What biaxial strain in the (110) plane gives FeSi (P2_13) an extinction coefficient at 193 nm of 2.250, within 0.010? r2SCAN calculations in VASP provide the answer. The choice is limited to -4.5, -3, -1.5 and 0 %, since runs are possible only there.

Starting at -4.5 %, the value is 2.067. Too low at the end of the range: the first run leaves only one side to search. Running -3 % next gives 2.144.

By a straight line through the last two points the target lies at about -0.9 %. The run at -1.5 %, nearest to it, gives 2.245. This meets the target of 2.250 within the tolerance after three runs.